**Search for the biaxial strain in the (0001) plane that gives PbS (P6_3mc) a target effective hole mass**

The search concerns PbS (P6_3mc): which biaxial strain in the (0001) plane gives an effective hole mass of 0.371 mₑ, within 0.005 mₑ? It is carried out with r2SCAN+rVV10 in VASP. No settings other than -2, -1, 0, +1 and +2 % are available for runs.

The search begins at 0 %, which gives 0.400 mₑ. This is too high. With one run, the direction is not yet known, so a second run is made at +2 %, giving 0.484 mₑ. A straight line through the two latest results meets the target at about −0.7 %. The setting −1 % is taken as nearest and gives 0.383 mₑ. The last change moved toward the target without reaching it. At −2 %, further along, 0.371 mₑ is obtained. The target is reached within the tolerance, and the search is stopped.